For 15 crystals that contain niobium, PBE calculations in Quantum ESPRESSO 7.5 determine the formation energy one crystal at a time until one matches -1.9232 eV/atom within 0.0800 eV/atom.

Earlier calculations give the mean nearest-neighbour distance of each candidate, listed below.

| candidate | mean nearest-neighbour distance (Å) |
|---|---|
| TaNbCu2O6 (R3) | 2.002 |
| LiNbS3 (R3c) | 2.363 |
| NbCo6W (P-6m2) | 2.489 |
| TaNbAl2O8 (Immm) | 1.957 |
| TiNbAl2Ru4 (P4/mmm) | 2.644 |
| TiNbC2 (P4/mmm) | 2.198 |
| ZrTiNbN3 (Imm2) | 2.178 |
| NbMo2Ge6 (C222) | 2.655 |
| TaNb4C5 (P-6m2) | 2.273 |
| TiNbPb2O6 (P4/mmm) | 2.156 |
| TiTaNb5N7 (I4mm) | 2.169 |
| ZrHfNbN3 (Imm2) | 2.235 |
| NbCrN2 (P-6m2) | 2.114 |
| NbAlN (P4/nmm) | 2.291 |
| Ta5NbC6 (Pmmm) | 2.232 |

In earlier results, crystals that contain niobium whose mean nearest-neighbour distance is larger mostly show a formation energy that is higher. The choice of candidates relies on this.

1. For TiTaNb5N7, the first candidate, the calculation yields -1.1077 eV/atom.
2. To bring the value down, the next candidate is TaNbCu2O6, with a smaller mean nearest-neighbour distance of 2.002 Å. It gives -1.9364 eV/atom.

This is the crystal the search looks for, so the search stops.